Identification of a crystal with a target effective electron mass among crystals that contain gallium

For a set of 12 crystals that contain gallium, a candidate with an effective electron mass of 0.56 mₑ, within 0.02 mₑ, was sought. The calculations were performed with the unnamed code and PBEsol, one candidate at a time. The minimum direct gap of each candidate, as known from earlier calculations, is listed in the following table.

```
candidate    structure  minimum direct gap (eV)
NaGaS2           I-42d                     2.60
GaCl2             Pnna                     3.41
AlGa2Sb3         I-4m2                     0.38
Ga3AlN4           P3m1                     2.28
Mg2GaAgS4        I-42m                     2.06
LiGa3As2Se2      P-4m2                     0.71
AlGa7P8          P-4m2                     1.43
ScGa2In3N6          Cm                     0.82
GaIn3Cd2O8        R-3m                     1.04
YGa2N3          P2_1/m                     1.16
Ga3AsP2O12          C2                     3.91
YGaInN3           P3m1                     1.41
```

For crystals that contain gallium, earlier results indicate that the effective electron mass is mostly larger when the minimum direct gap is larger. This relation was applied in selecting the candidates.

1. Initially, YGa2N3 was calculated, and its effective electron mass was found to be 0.24 mₑ.
2. A crystal with a larger minimum direct gap was required, since the result was too low. For NaGaS2, with 2.60 eV, the calculation yielded 0.27 mₑ.
3. The value being below the target, the next candidate was Ga3AsP2O12, which has a larger minimum direct gap (3.91 eV). It gave 0.57 mₑ.

With this value, the crystal sought was found, and no further candidates were examined.